**The mean nearest-neighbour distance of Si5Ge3C4 (Pm) as a function of biaxial strain in the (100) plane**

Using r2SCAN in GPAW, we search for the biaxial strain in the (100) plane that gives Si5Ge3C4 (Pm) a mean nearest-neighbour distance of 1.9463 Å, within 0.0010 Å. The settings available for the runs were -1.6, -0.8, 0, +0.8 and +1.6 %, and no others.

Our first run is at 0 %, and it comes out at 1.9336 Å. The value so far is too low. Since stretching a crystal usually moves its atoms apart, the next setting should lie on the side that corrects this, so we try +1.6 %, which gives 1.9457 Å. With this result inside the tolerance, we can stop the search.